Among 13 crystals of space group I4/mmm, a Fermi velocity of 5.601 ×10⁵ m/s (tolerance 0.100 ×10⁵ m/s) is sought. Each candidate is calculated in turn with PBE using VASP 6.6.1.

From earlier calculations, the volume per atom values are as follows.

<table>
<tr><th>candidate</th><th>volume per atom (Å³)</th></tr>
<tr><td>TiAl2Rh</td><td>14.83</td></tr>
<tr><td>TiAl2Co</td><td>13.92</td></tr>
<tr><td>HfAu2</td><td>18.64</td></tr>
<tr><td>ZrSi2</td><td>16.52</td></tr>
<tr><td>FeCo2Ni</td><td>11.09</td></tr>
<tr><td>In</td><td>27.50</td></tr>
<tr><td>FeNi3</td><td>11.10</td></tr>
<tr><td>FeRh2Sb</td><td>15.10</td></tr>
<tr><td>TiAl2Ir</td><td>14.77</td></tr>
<tr><td>NbPd3</td><td>15.58</td></tr>
<tr><td>VNi2</td><td>11.65</td></tr>
<tr><td>TaAl2Ru</td><td>15.47</td></tr>
<tr><td>YAg2</td><td>21.69</td></tr>
</table>

Among crystals of space group I4/mmm, a larger volume per atom mostly goes with a higher Fermi velocity, according to earlier results. The search uses this.

Run 1 is In. Its Fermi velocity is 14.340 ×10⁵ m/s. Too high. The next choice is TaAl2Ru, whose volume per atom is smaller at 15.47 Å³. It yields 4.186 ×10⁵ m/s. Linear estimate: volume per atom about 17.15 Å³. Nearest remaining candidate: ZrSi2, at 16.52 Å³. Result: 4.573 ×10⁵ m/s. A linear estimate from the last two results gives a volume per atom of about 19.31 Å³. The closest remaining candidate is HfAu2 (18.64 Å³), which yields 3.069 ×10⁵ m/s. HfAu2 does not follow the rule of thumb: its result moved away from the target. Other factors besides volume per atom play a part. To bring the value up, YAg2 is taken next, with a larger volume per atom of 21.69 Å³. It gives 5.564 ×10⁵ m/s. This is the crystal sought, and the search ends.